The task here is to find the pressure at which HgO (rock salt) has a mean nearest-neighbour distance of 2.3844 Å, allowing 0.0040 Å either way. The calculations use MS1 in VASP 6.6.1. I can only run the calculation at the following settings: 0, 4, 8, 12 and 16 GPa.

I begin at 0 GPa, which gives 2.4467 Å. My result is too high at this point. Since pressure usually brings the atoms closer together, the next setting should be 4 GPa. It gives 2.4224 Å. The linear estimate from the last two runs puts the target at about 10.3 GPa. The nearest setting I can use is 12 GPa, and there I get 2.3831 Å. That meets the tolerance, and the search is complete.